Screening crystals of space group Cmmm for a specified volume per atom

Calculations with MACE-MPA-0 in MACE were used to find, among 16 crystals of space group Cmmm, one whose volume per atom is 18.58 Å³, within 0.50 Å³. One candidate was calculated at a time.

The following table lists the mean atomic mass of each candidate, as already known:

| candidate | mean atomic mass (u) |
|---|---|
| Ba3ZrSn2O9 | 59.0 |
| Ba3Ni | 117.7 |
| MoSnO4 | 46.4 |
| Zr3HfN4 | 63.5 |
| Ge2Sn3O10 | 44.1 |
| ZrTiSe2S2 | 60.2 |
| K3TaSb2O9 | 45.7 |
| LaZnNiSi | 72.8 |
| CaZn3Cu2 | 60.6 |
| Mn3GaCo4 | 58.8 |
| ZrTi3N4 | 36.4 |
| ZrTiS2O2 | 39.2 |
| ZrFeH2 | 37.3 |
| TaNb3O8 | 49.0 |
| Zr3SiO8 | 35.8 |
| Mg3HgO4 | 42.2 |

Among crystals of space group Cmmm, earlier results indicate that the volume per atom is mostly larger where the mean atomic mass is higher. This served as a guide in the search. The first candidate taken was ZrTiSe2S2, and its volume per atom came out as 22.88 Å³. The result exceeded the target, and Ge2Sn3O10, whose mean atomic mass was 44.1 u, was chosen for its lower mean atomic mass. It gave 11.38 Å³. By a linear estimate through the last two results, the target lies at a mean atomic mass of about 54.2 u. Among the remaining candidates, Mn3GaCo4 is closest, at 58.8 u, and gave 11.92 Å³. Too low a result was obtained, and the next candidate, Ba3ZrSn2O9, was picked for its higher mean atomic mass of 59.0 u. Its result is 14.92 Å³. The search has been stopped without a match. From the results so far and the rule that guided the search, the wanted crystal should have a mean atomic mass between 59.0 u and 60.2 u, but none of the untried candidates falls in that range. The closest result was that of Ba3ZrSn2O9, with 14.92 Å³.